**Finding the biaxial strain in the (0001) plane that gives SnSeS (P3m1) a wanted band gap**

At which biaxial strain in the (0001) plane does the band gap of SnSeS (P3m1) reach 1.176 eV, within 0.020 eV? We answer this with G0W0@PBE calculations in VASP. The structures used here come from an earlier relaxation with PBE+D3(BJ), a different method. The choice is limited to 0, +1, +2 and +3 %, the only settings at which runs can be made.

We start at 0 % and get 1.292 eV. The first result, taken at an end of the range, was too high. That leaves settings on one side only, so we go on with +1 %, which yields 1.182 eV. The result is within the tolerance, so no more runs are needed. The search took two runs.